We search 14 crystals of space group R-3m for one with a density of 13.4 g/cm³, within 0.4 g/cm³, computing candidates one by one with PBE in VASP 6.6.1. The candidates and their known mean atomic masses are as follows.

| candidate | mean atomic mass (u) |
|---|---|
| Hf2NO | 96.75 |
| MgSn2O3 | 51.62 |
| Ga2InN3 | 49.38 |
| Ca2SeO | 43.78 |
| TiBr3 | 71.89 |
| CaB6 | 14.99 |
| Al3Cl | 29.10 |
| PbTe2 | 154.13 |
| PdPt | 150.75 |
| TaAl2F | 63.48 |
| Sc2GaAs3 | 64.07 |
| Ga2AsN | 57.09 |
| Y2Se | 85.59 |
| Si2S3 | 30.47 |

Among crystals of space group R-3m, a higher mean atomic mass has mostly gone with a higher density in earlier results, and the search uses this as a guide.

Starting from Si2S3, the calculated density is 2.7 g/cm³. With the result too low, we turn to PdPt, which has a higher mean atomic mass (150.75 u). Result: 16.3 g/cm³. The value lies above the target. Next is Hf2NO, whose mean atomic mass of 96.75 u is lower, and it gives 13.6 g/cm³. With this result, the crystal that was looked for is found after three runs.